## Tuning the in-plane stress of SiGe5N8 (I-4): a search over biaxial strain in the (001) plane

The in-plane stress of SiGe5N8 (I-4) is calculated at several values of biaxial strain in the (001) plane with PET-OMAD-S in UPET 0.3.1, until it reaches -4.7 GPa to within 0.5 GPa. Runs can be carried out at -2, -1, +1 and +2 %, and nowhere in between.

The initial calculation, at +2 %, returns 5.0 GPa. At this stage the result is too high. It is known that more stretching needs more tensile stress, so the search moved to -1 %, which gave -2.5 GPa.

On a linear estimate from the two latest runs, the target lies near -1.9 %. The nearest setting is -2 %, giving -4.8 GPa. This lies within the tolerance, so the search ends here.